## Volume per atom of Ga4SbAsP2 (Pmm2) as a function of biaxial strain in the (100) plane

This search uses GFN1-xTB in tblite to find out at which biaxial strain in the (100) plane the volume per atom of Ga4SbAsP2 (Pmm2) comes to 24.957 Å³, within 0.060 Å³. The available settings are limited to -2, -1, 0, +1 and +2 %.

We start at 0 %, which gives 24.297 Å³.

The value so far is too low. Since stretching a crystal usually gives it more volume, the next run uses +2 %, which gives 24.977 Å³. That is within tolerance of the target, so the search stops here after two runs.